**Screening crystals of space group P3m1 for a target effective hole mass**

Goal: among 10 crystals of space group P3m1, find one with an effective hole mass of 3.2 mₑ within 0.1 mₑ. Each candidate is calculated in turn with SCAN using VASP 6.6.1. Prior to these calculations, PBE was used to relax the structures.

From earlier calculations, each candidate has a known minimum direct gap:

```
candidate    minimum direct gap (eV)
SrCeO3                          2.19
Zn3SnO4                         0.73
Zn3CdO4                         0.48
AlBSbAs                         1.03
ZnSiN2                          0.94
GeSn2Te2Se                      0.41
Zn5CdSeS5                       1.65
ScInAsN                         0.38
ZnPbS2                          1.81
Zn2Cd3HgTe6                     0.39
```

The choice is guided by earlier results for crystals of space group P3m1: where the minimum direct gap is larger, the effective hole mass is mostly larger too.

A first calculation, for ZnPbS2, returns 0.6 mₑ. Too low. Turning to a larger minimum direct gap, the next candidate is SrCeO3 (2.19 eV), which gives 3.2 mₑ. The search ends here, after two runs: this crystal meets the target, 3.2 mₑ.